My target is a band gap of 0.762 eV for SiGeP2 (P3m1), with a tolerance of 0.010 eV. I vary the pressure and calculate each setting with rVV10 in Quantum ESPRESSO 7.5. My runs are restricted to 0, 0.5, 1 and 2 GPa.

I started at 0.5 GPa, which gives 0.805 eV. This is too high. One run does not tell me which direction to go, so I made a second run at 2 GPa, which gives 0.615 eV.

Drawing a straight line through the last two results, I estimate the target at roughly 0.84 GPa. I ran the closest available setting, 1 GPa, and got 0.734 eV. I found no setting that works. The target of 0.762 eV falls between the results for 0.5 GPa and 1 GPa, and there is no available setting between these two. Both results miss the tolerance. The closest is 1 GPa, at 0.734 eV. Interpolating linearly, I estimate that the target would be reached at about 0.80 GPa.

For reference, here are the runs from this report in the order in which I carried them out.

```
pressure (GPa)	band gap (eV)
0.5	0.805
2	0.615
1	0.734
```